At what number of layers is the ionisation energy of BN (Fmm2) equal to 6.519 eV, within 0.007 eV? HSE06@PBE calculations in GPAW 26.7.0 give the answer. Before these calculations, each structure was relaxed with rev-vdW-DF2. The search is limited to 1, 2, 3 and 4 layers, as runs at other settings are not possible.

The search starts at 1 layer, with a result of 6.636 eV. Starting at the extreme setting left a value that is too high. Every remaining setting lies on one side. The next run uses 2 layers and gives 6.558 eV. The step helped but not enough. Going further, to 3 layers, gives 6.515 eV. This meets the target of 6.519 eV within the tolerance, and the search ends after three runs.